Finding the pressure that gives H4CN2O (P-42_1m) a target exciton binding energy

The exciton binding energy of H4CN2O (P-42_1m) should come to 2.18 eV, within 0.02 eV. I search over the pressure, with G0W0+BSE in VASP. The geometries come from an earlier HSE06+D3 relaxation. The available settings are 0, 2, 4 and 6 GPa, and nothing in between.

At 0 GPa the result is 2.46 eV.

I started at one end of the available settings and the value was too high. Every remaining setting lies on one side. With 4 GPa the value is 2.17 eV.

That is within the tolerance, so I stop here.

Interpolating between runs, I expect exactly 2.18 eV at about 3.86 GPa.